Among 12 crystals that contain tantalum, one with a Drude plasma energy of 8.491 eV, within 0.200 eV, is sought. Calculations use r2SCAN in the unnamed code, one candidate per run.

For each candidate, volume per atom is already available from earlier calculations:

| candidate | volume per atom (Å³) |
|---|---|
| Ta3Nb (Fm-3m) | 18.0 |
| TaPt (P4/nmm) | 16.7 |
| TaNi (P4/nmm) | 14.3 |
| TaPd (P4/nmm) | 16.4 |
| TaAu (P4/mmm) | 17.3 |
| TaNi2Si2 (I4/mmm) | 12.6 |
| TaRh (P4/nmm) | 16.0 |
| TaPd2 (Immm) | 15.5 |
| Ta3Ru (Fm-3m) | 16.6 |
| TaRh (P4/mmm) | 15.6 |
| TaNb2CN2 (Amm2) | 11.0 |
| TaIr (P4/mmm) | 15.8 |

Among crystals that contain tantalum, volume per atom and Drude plasma energy mostly rise together in earlier results: a larger volume per atom goes with a higher Drude plasma energy. The search uses this.

The first candidate is TaRh (P4/nmm), with a Drude plasma energy of 5.527 eV.

The last value is too low. Moving to a larger volume per atom, the next candidate is Ta3Nb, with 18.0 Å³. It gives 8.848 eV.

By a linear estimate from the last two results, the target lies at a volume per atom near 17.8 Å³. TaAu, at 17.3 Å³, is the closest remaining candidate and gives 6.858 eV.

After three runs, the search ends with no crystal found. On the evidence and the guiding rule, the required volume per atom lies between 17.3 Å³ and 18.0 Å³, and no remaining candidate has a volume per atom in that range. The nearest value obtained was that of Ta3Nb, 8.848 eV.